### Crystals that contain hafnium screened for a given formation energy

Among 9 crystals that contain hafnium, one with a formation energy of -0.669 eV/atom ± 0.090 eV/atom is to be found. r2SCAN calculations in the unnamed plane-wave code are made for one candidate at a time.

For reference, mean nearest-neighbour distance is listed below for all candidates, taken from calculations made earlier.

```
candidate  structure  mean nearest-neighbour distance (Å)
HfNb2Si6        C222                                2.593
HfMoN           P3m1                                2.163
HfSi2SnO8       Imm2                                1.805
ZrHfTi2N4     P4/mmm                                2.193
HfNbN2      P6_3/mmc                                2.233
HfTiPb2O6       Pmm2                                2.037
Zr3HfO8        I-42m                                2.067
HfNb3CN3        Amm2                                2.192
SrHfTi2O6     P4/mmm                                2.061
```

For crystals that contain hafnium, earlier results indicate that the formation energy is mostly higher when the mean nearest-neighbour distance is larger. This trend was applied when selecting candidates.

A first calculation for SrHfTi2O6 yields -2.965 eV/atom. The result is below the target. HfNb2Si6, whose mean nearest-neighbour distance is larger (2.593 Å), is calculated next, and -0.518 eV/atom is obtained. The result is above the target. HfNbN2, whose mean nearest-neighbour distance is smaller (2.233 Å), is calculated next, and -1.502 eV/atom is obtained. Search outcome: no match. According to the guiding rule and the values computed so far, the wanted crystal should have a mean nearest-neighbour distance in the range 2.233 Å to 2.593 Å. No candidate left untested falls within this range. The closest value, -0.518 eV/atom, was given by HfNb2Si6.